Our aim is a crystal with a volume per atom of 18.424 Å³, within 0.500 Å³, among 13 crystals that contain aluminium. We calculate candidates one after the other with PBE in the unnamed plane-wave code. We already know the mean atomic mass of all candidates, as the following table shows.

| candidate | structure | mean atomic mass (u) |
|---|---|---|
| AlAg6As | Pmm2 | 93.6 |
| TaAlCo2 | P4/mmm | 81.4 |
| Mn2AlB2 | Cmmm | 31.7 |
| Al2CoNi | P4/mmm | 42.9 |
| Zn4AlInO7 | P6_3/mmc | 39.6 |
| TiAl2Co3 | Pmma | 46.4 |
| AlN | P6_3/mmc | 20.5 |
| Cr4AlCuTe8 | F-43m | 94.2 |
| Al5GaAs3P3 | P31m | 43.5 |
| MgAlAu2 | P6_3/mmc | 111.3 |
| MnAl2Co | P4/mmm | 42.0 |
| Al3BiO6 | R3 | 38.6 |
| Y2ScAl2In3N8 | Cmm2 | 45.8 |

For crystals that contain aluminium, earlier results show that the volume per atom mostly rises with the mean atomic mass, with a higher mean atomic mass giving a larger volume per atom. This steers the search.

We start with MnAl2Co, which gives 12.361 Å³. Too low. We therefore turn to TaAlCo2, whose mean atomic mass is higher at 81.4 u, and obtain 12.903 Å³. To bring the value up, we take MgAlAu2, a crystal with a higher mean atomic mass of 111.3 u. The result is 18.363 Å³. This is the crystal in question, and the search ends after three runs.